## Candidates for a given change in volume per atom among point defects in crystals that contain nitrogen

Among 12 point defects in crystals that contain nitrogen, a crystal with a change in volume per atom of -0.717 %, within 0.100 %, is sought. Candidates are calculated one after the other with PET-MAD-S 1.6 in UPET 0.3.1. For each candidate, the distance to the site's neighbours has been determined in earlier calculations. These values are collected in the table below.

| candidate | crystal structure | defect | mean distance to neighbours (Å) |
|---|---|---|---|
| YSc2In2N5 | R3m | 16.7% Ti | 2.177 |
| Zr4HfC2N3 | R3m | B-doped, cell of 30 atoms | 2.360 |
| NaNO3 | R-3c | Li-doped, cell of 40 atoms | 2.213 |
| Zr3HfN4 | R-3m | Sn-doped, cell of 32 atoms | 2.299 |
| Ti3Nb2CN4 | Cm | W-doped, cell of 30 atoms | 2.183 |
| Hf2TiCN2 | P3m1 | F-doped, cell of 24 atoms | 2.370 |
| Nb4WCN4 | P3m1 | P-doped, cell of 40 atoms | 2.354 |
| WMo3N4 | P-3m1 | B-doped, cell of 32 atoms | 2.205 |
| HfTi2N3 | P-3m1 | 4.17% O | 2.263 |
| Zr2TaNb5N5 | Pmm2 | Sb-doped, cell of 26 atoms | 2.301 |
| Ta3W3N4 | P4mm | 12.5% O | 2.224 |
| AlGa2As2N | I-4m2 | Pb-doped, cell of 30 atoms | 2.579 |

In choosing candidates, use is made of earlier results for point defects in crystals that contain nitrogen, in which a larger change in volume per atom was mostly found where the distance to the site's neighbours was larger.

A first calculation was made for P-doped Nb4WCN4, giving 2.057 %.

The last result lies above the target, which points to a crystal with a smaller distance to the site's neighbours. W-doped Ti3Nb2CN4, at 2.183 Å, produces -0.683 %.

This is the crystal that was looked for, and no further candidates are examined. In total, two runs were required.